The question is at what strain along [110] under uniaxial stress the uniaxial stress of AlCuTe2 (I-42d) equals -1.78 GPa, give or take 0.20 GPa. Each run is a PBEsol calculation in SIESTA. Only a fixed set of settings can be run here: -2.4, -1.2, +1.2 and +2.4 %.

At +1.2 %, the result is 0.77 GPa. We are too high at the moment. Since more stretching needs more tensile stress, -1.2 % is the sensible next step. It comes out at -0.85 GPa.

The linear estimate from the last two runs is about -2.6 %. The closest available setting is -2.4 %, and it gives -1.73 GPa. This meets the target, and we stop.